We want the share of Se replaced by Te at which the density of Ga2Se3 (Cc) comes to 5.10 g/cm³, give or take 0.02 g/cm³, and we are finding it with r2SCAN in VASP. Only 0, 33.3, 66.7, 83.3 and 100 % are open to us as settings for the runs.

The first run, at 100 %, gives 5.41 g/cm³.

A value that is too high from the very end of the range narrows things down to one side. Our next run therefore used 83.3 %, and it returned 5.31 g/cm³.

A linear estimate from the last two runs points to about 48 %. The nearest available setting is 33.3 %, and it gives 5.11 g/cm³.

We are now within the tolerance of the target, so no further runs are needed. In total the search took three runs.